Which share of Si replaced by Ge gives Si5SnC6 (Cm) a volume per atom of 11.200 Å³, within 0.070 Å³? Calculations with PET-OMAD-S in UPET will tell us. Before guessing, remember that the setting can only be 0, 20, 60, 80 and 100 %, because those are the runs we are able to do.

Our first run is at 80 %, and it returns 12.280 Å³. That's too high, and from one run we can't tell which way to move, so the next run is at 20 %. It gives 11.465 Å³.

Put a straight line through the last two results and it crosses the target around 0 %. The closest setting on offer is 0 %, which gives 11.200 Å³. That is within the tolerance, so we stop.